This section describes a search: at which pressure does the minimum direct gap of AgCl (rock salt) come to 4.025 eV, within 0.020 eV? The calculations were done with r2SCAN, using Quantum ESPRESSO. Structural relaxation was done beforehand with PBEsol. The choice is limited to 0, 1.5, 3 and 6 GPa. Runs at other settings are not possible.

We start at 0 GPa and obtain 3.693 eV. Since the first run, at the very edge of the range, fell short of the target, the search could only move one way. The run at 1.5 GPa followed and returned 3.764 eV. A straight line through the last two runs reaches the target at about 7.0 GPa. The nearest available setting is 6 GPa, which gives 4.022 eV. The result lies within the tolerance, which completes the search after three runs.